Here the pressure is varied until the lattice parameter c of AgRu (Cmmm) comes to 4.75 Å, allowing 0.01 Å either way. Each run is a PBEsol calculation in VASP 6.6.1. Only the following settings can be run: 0, 3, 6 and 9 GPa.

The first calculation is at 0 GPa and yields 4.81 Å. So far the result is too high, and because pressure usually shortens the lattice parameters, the search moves to 3 GPa. That run gives 4.78 Å. The linear estimate from the last two runs is about 6.0 GPa. The nearest setting I can use is 6 GPa, and it gives 4.75 Å. This result is close enough to 4.75 Å, and the search ends after three runs.